Here the task is to find the biaxial strain in the (001) plane that brings the mean nearest-neighbour distance of CaCl2 (fluorite) to 2.918 Å, with a tolerance of 0.002 Å. The runs are done with PBEsol in VASP. Keep in mind that the only settings I am able to compute are 0, +1, +2 and +3 %.

The first run, at 0 %, gives 2.870 Å. So far the result is too low, and I know that stretching a crystal usually moves its atoms apart. That points me to +1 %. It gives 2.886 Å. A straight line through the last two runs reaches the target at about +3.0 %. The nearest setting available is +3 %, which gives 2.919 Å. That is within the tolerance, so I stop here.